Problem: which of 11 films that contain oxygen has an electron affinity of 1.6 eV, within 0.1 eV? The electron affinity is calculated with LDA in CP2K 2026.2, one candidate at a time.

From earlier calculations, the band gap of every candidate is known. The values are:

| candidate | crystal structure | film | band gap (eV) |
|---|---|---|---|
| LaSO(110) | Cmce | 10.9 Å | 1.62 |
| ZrO2(110) | I4_1/amd | 4.2 Å | 2.70 |
| Zn5Cd3Hg2O10(11-20) | – | 8 Å, Hg at the surface | 1.03 |
| Si3Se2O4(100) | – | 8 Å, Se at the surface | 3.81 |
| Bi2SeO2(101) | I4/mmm | 7.4 Å | 1.60 |
| SiGeO4(100) | P-42_1m | 6.5 Å | 3.24 |
| ScAsO4(110) | I4_1/amd | 9.5 Å | 3.40 |
| MgO(001) | rock salt | 10.4 Å | 3.99 |
| La2O3(0001) | P-3m1 | 6.0 Å | 3.80 |
| Cu6Ag2SeO3(0001) | – | 12 Å, Se at the surface | 0.95 |
| MgZnO2(110) | P4/mmm | 4.3 Å | 1.17 |

Earlier results for films that contain oxygen show that those with a larger band gap mostly have a smaller electron affinity. This guides the choice of the next candidate. The first candidate is ZrO2(110). Its electron affinity comes out at 2.9 eV. To lower the result, Si3Se2O4(100) is taken next, with a larger band gap of 3.81 eV. It gives 2.1 eV. Too high, so a larger band gap is chosen: MgO(001), at 3.99 eV. Result: 1.6 eV. The tolerance is met, and the search ends with this crystal.